### Searching among crystals that contain platinum for a crystal with a chosen formation energy

Among 13 crystals that contain platinum, one with a formation energy of −0.86 eV/atom within 0.03 eV/atom is sought. The calculations use PBEsol in VASP 6.6.1, one candidate at a time. From earlier calculations, volume per atom is already known for each candidate:

```
candidate             volume per atom (Å³)
NiCu2Pt (R3m)                        12.29
Zr2Ti2Pt3Si5 (C2)                    15.72
KPt2S3 (R-3m)                        22.82
Co2NiPtSi2Ge2 (I4mm)                 12.68
AlCuPt (P3m1)                        13.85
Fe6CoPt (P4/mmm)                     11.78
Pd3Pt2RuSi3 (Amm2)                   14.08
AgPtW6 (Pm-3)                        15.63
InPt2P (Pmn2_1)                      16.81
BaPtSn (P2_13)                       29.56
NbPt (R-3m)                          16.01
CuPt (R-3m)                          13.40
PdPtSiGe (Pm)                        15.37
```

Guiding the choice is a rule from earlier results for crystals that contain platinum: as volume per atom rises, formation energy mostly falls. For the first candidate, Zr2Ti2Pt3Si5, the formation energy comes out at −0.62 eV/atom. Since the result is too high, InPt2P is chosen next for its larger volume per atom of 16.81 Å³, and it gives −0.46 eV/atom. This moved away from the target. Clearly volume per atom is not the only factor, as InPt2P shows, and the search continues. Since the result is above the target, KPt2S3 is chosen next for its larger volume per atom of 22.82 Å³. Its result is −0.71 eV/atom. Too high. Next is BaPtSn, whose volume per atom of 29.56 Å³ is larger, with a result of −0.85 eV/atom. Being within the tolerance, this crystal concludes the search.